The question is which of 14 crystals that contain niobium has a formation energy of −2.6190 eV/atom, to within 0.0900 eV/atom. To answer it, we calculate the formation energy candidate by candidate, using r2SCAN in the unnamed plane-wave code.

Before we start, it helps to look at the volume per atom of each candidate. These values come from earlier calculations:

```
candidate           volume per atom (Å³)
NbW (Cmmm)                         16.76
LiNb2AgN3F3 (C2)                   12.81
NbTeS (R3m)                        24.20
NbMoSi (Fmmm)                      15.30
Nb7Mo (I4/mmm)                     17.66
TiTaNb2C2 (P3m1)                   13.77
NbW2 (I4/mmm)                      16.51
NbAlSiGeO8 (I-4m2)                 10.13
TaNb (P4/mmm)                      18.04
NbPt3 (Cu3Au type)                 15.69
ZrNb2Pb3O9 (Cmmm)                  13.71
NbSbO4 (P2_1/c)                    14.01
TaNb7 (I4/mmm)                     18.03
NbRe3Te4S4 (R3m)                   22.45
```

Earlier results tell us something useful about crystals that contain niobium: when the volume per atom is larger, the formation energy is mostly higher as well. This guides which candidate we pick. First we calculate NbSbO4 and get a formation energy of −2.2597 eV/atom. The value is above the target. We move to a smaller volume per atom and pick LiNb2AgN3F3, with 12.81 Å³, which gives −1.7348 eV/atom. The value for LiNb2AgN3F3 went the wrong way, even though its volume per atom suggested otherwise. So the volume per atom is not all that counts, and we continue. Since the result is too high, the next candidate should have a smaller volume per atom. We take NbAlSiGeO8 (10.13 Å³) and get −2.5664 eV/atom. We have found our crystal, so the search is finished.